At which strain along [111] under uniaxial stress does the density of Si3SnC4 (P-43m) reach 4.468 g/cm³, within 0.005 g/cm³? Calculations with r2SCAN in the unnamed plane-wave code are used to answer this question. Calculations are available only at the following settings: -1.6, -0.8, 0, +0.8 and +1.6 %.

At −1.6 %, the starting point, the calculation returns 4.551 g/cm³.

It is well established that stretching a crystal usually lowers its density. As the current result was too high, the setting −0.8 % was the sensible next choice, and it returned 4.524 g/cm³.

A linear estimate from the two most recent results points to roughly +0.86 %. The closest setting that can be used is +0.8 %, and it yields 4.469 g/cm³.

With this result inside the tolerance, the search is complete after three runs.